Calculations with GFN1-xTB in tblite 0.8.0 are used to find the share of Ti replaced by V at which the lattice parameter a of TiC (rock salt) equals 4.274 Å to within 0.008 Å. Calculations are restricted to the settings 0, 33.3, 66.7 and 100 %.

At 100 %, the first calculation yields 4.123 Å. With 33.3 %, the next run gives 4.193 Å. This follows from the first run, which used the outermost setting and returned a value that was too low, so only one side of the range was left to search. The value moved toward the target without reaching it. A run further on, at 0 %, yields 4.279 Å. This is within tolerance of the target, and the search ends. Exactly 4.274 Å would correspond to about 1.9 %, by interpolation between runs.